Among 9 crystals of space group P31m, I looked for one with a shear modulus of 54 GPa (within 3 GPa), calculating candidates one by one with MACE-MPA-0 in MACE. The mean nearest-neighbour distance of each candidate is known from earlier calculations and is listed below.

```
candidate,mean nearest-neighbour distance (Å)
SiGe8Sn3,2.52
Mg3Si2GeSb6,2.65
YSc3Ga3In2P9,2.61
In6As5N,2.48
Hf3W2MoC3N3,2.20
In6Sb5N,2.58
Mg3Cd3SeS5,2.52
Al5InN6,1.92
In6P5N,2.42
```

Among crystals of space group P31m, a larger mean nearest-neighbour distance has generally gone together with a lower shear modulus in earlier results. The selection here is guided accordingly.

The calculation for Mg3Cd3SeS5, the first candidate, gives 15 GPa. Since the result is below the target, I chose a crystal with a smaller mean nearest-neighbour distance, namely Hf3W2MoC3N3 (2.20 Å), which gave 89 GPa. A linear estimate from the last two results points to a mean nearest-neighbour distance near 2.35 Å. The closest remaining candidate is In6P5N, at 2.42 Å, which gives 28 GPa. I have to report that the search did not turn up the crystal. From the data collected so far, and following the selection rule, its mean nearest-neighbour distance ought to lie between 2.20 Å and 2.42 Å. No candidate that has not yet been tried sits in that window. For reference, the closest result was 28 GPa for In6P5N.